Lattice parameter a of Ba2NbBiO6 (P4/mmm) as a function of pressure

This search uses r2SCAN in the unnamed plane-wave code to find out at which pressure the lattice parameter a of Ba2NbBiO6 (P4/mmm) comes to 4.2466 Å, within 0.0050 Å. The available settings are limited to 0, 2.5, 5, 7.5 and 10 GPa.

Run one is at 0 GPa and comes out at 4.2920 Å.

The value so far is too high. Since pressure usually shortens the lattice parameters, the next run uses 2.5 GPa, which gives 4.2673 Å.

By a linear estimate from the last two points, the target sits at about 4.6 GPa. The run at 5 GPa, the closest available, gives 4.2435 Å.

That falls within tolerance, which finishes the search in three runs.